Which of 10 crystals that contain oxygen has a band gap of 3.2 eV, within 0.1 eV? To find out, I calculated the band gap of the candidates one at a time with HSE06+D3(BJ) in VASP. The crystal structures had been relaxed beforehand with rev-vdW-DF2.

The table below lists the mean atomic mass of each candidate, which was known beforehand:

```
candidate        mean atomic mass (u)
SO2 (Aea2)                      21.35
Bi2Sb2O3 (R-3m)                101.35
Cu2C2SN2O (Pm)                  28.40
Au2C2SN2O (Pm)                  61.75
ZnO (rock salt)                 40.69
Ag2C2SN2O (Pm)                  39.48
AlGaO3 (R3m)                    28.94
HgO (Pnma)                     108.29
MgO (rock salt)                 20.15
Li2C2SN2O (Pm)                  14.25
```

The search was guided by a trend seen in earlier results for crystals that contain oxygen, namely that a higher mean atomic mass mostly comes with a smaller band gap. The first calculation, for Li2C2SN2O, gave 5.3 eV. As the value was too high, I moved to Au2C2SN2O, whose mean atomic mass of 61.75 u is higher. It gave 2.7 eV. To bring the value up, the next crystal needed a lower mean atomic mass. I took Ag2C2SN2O, with 39.48 u, and the result was 3.2 eV. This is the crystal I was looking for, so the search ends here.